Among 14 crystals of four elements, we want one whose volume per atom is 14.85 Å³, within 0.50 Å³. The volume per atom is calculated for each candidate in turn, with PBE in VASP 6.6.1.

We already have the mean atomic mass for all candidates, as shown in the table.

| candidate | structure | mean atomic mass (u) |
|---|---|---|
| TaPb2AsO6 | Fm-3m | 76.63 |
| FeCo20Re2B6 | Fm-3m | 57.65 |
| NiPtSiGe | Pmn2_1 | 88.62 |
| Lu2Zn4CoPb4 | Pmm2 | 136.29 |
| Ho2Cr15Ga2B3 | R-3m | 58.26 |
| Sc2TiFeO6 | Amm2 | 28.96 |
| ZrTi2VO8 | Cmm2 | 30.49 |
| YMnNi2Pb2 | Amm2 | 112.61 |
| Ge6SnTe6Se | Cm | 99.93 |
| Mg2SiGeN4 | P2_1 | 25.67 |
| Hf2Ti2WN5 | Imm2 | 70.66 |
| BaCo4Cu5Ge4 | I4/mcm | 70.09 |
| Ba2Al4Co2Pd3 | Cmce | 74.52 |
| HfMoCN | R3m | 75.11 |

Earlier results for crystals of four elements show that a higher mean atomic mass mostly goes with a larger volume per atom. We use that to guide the choice. For the first candidate, TaPb2AsO6, the volume per atom is 14.08 Å³. We fell short, so the next pick has a higher mean atomic mass. That is NiPtSiGe, with 88.62 u, giving 14.67 Å³. That matches the target of 14.85 Å³, and the search ends with this crystal.